At which biaxial strain in its plane does CaZnCl4 (single layer) have an ionisation energy of 7.82 eV, within 0.01 eV? To be answered by PBE calculations in Quantum ESPRESSO. Runs are available only at 0, +0.75, +1.5 and +3 %.

Initial setting 0 %, result 7.95 eV. Result of the first run is above the target. That run already sat at the limit of the range, so the search can only move one way. +0.75 % gives 7.92 eV. From a linear fit to the last two runs, target near +3.25 %. Closest setting +3 % gives 7.83 eV. The result is close enough to 7.82 eV. Search ends.